At what pressure does AlB5N6 (P3m1) reach a density of 3.43 g/cm³, to within 0.01 g/cm³? To find out, we run PET-OMat-S calculations in UPET at several settings. You can choose from 0, 3, 6 and 9 GPa. Other settings cannot be run.

Our first setting is 0 GPa, which gives 3.40 g/cm³. So far the value is too low, and pressure raises the density. That points to 3 GPa as the next setting, and it gives 3.43 g/cm³. That is close enough to 3.43 g/cm³, and the search ends after two runs.